## Selection by surface energy among films with (11-20) faces

Of 13 films with (11-20) faces, the one whose surface energy equals 0.469 J/m² to within 0.050 J/m² is to be identified. Calculations are done singly, with LDA using VASP.

The table below lists the mean nearest-neighbour distance of the candidates, taken from previous calculations.

```
candidate          crystal structure    film  mean nearest-neighbour distance (Å)
HgCdTe2(11-20)                  P3m1   9.1 Å                                2.739
Ga2InSbAs2(11-20)               P3m1   4.2 Å                                2.453
TaNbN2(11-20)                  P-6m2   7.3 Å                                2.119
Ag2F(11-20)                CdI2 type   5.8 Å                                2.368
Cs2ICl(11-20)                   R-3m  10.0 Å                                3.376
GaInBiAs(11-20)                 P3m1   4.3 Å                                2.502
Al5Ni2(11-20)                   R-3m   7.0 Å                                2.406
RbLiO(11-20)                P6_3/mmc   6.8 Å                                2.026
CsICl2(11-20)                   R-3m  12.0 Å                                2.762
InAlSb2(11-20)                   R3m   4.4 Å                                2.653
MgZnO2(11-20)                    R3m   4.8 Å                                1.874
LuCoTeSe(11-20)                 P3m1   3.7 Å                                2.451
NaSnP(11-20)                  P6_3mc   3.8 Å                                2.566
```

Previous results for films with (11-20) faces point to an opposing tendency, namely that a larger mean nearest-neighbour distance mostly accompanies a lower surface energy. This informs the choice.

First, Cs2ICl(11-20) was calculated, giving 0.216 J/m². The result falls short of the target. The next candidate is therefore CsICl2(11-20), whose mean nearest-neighbour distance is smaller at 2.762 Å. Its result was 0.143 J/m². For CsICl2(11-20), the result moved in the wrong direction. This shows that the mean nearest-neighbour distance is not all that matters. The search continues with the remaining candidates. As the value is too low, the search moved to a smaller mean nearest-neighbour distance, choosing InAlSb2(11-20) (2.653 Å). The calculation gave 0.513 J/m². The result matches the target of 0.469 J/m², so this is the crystal that was looked for. The search took three runs.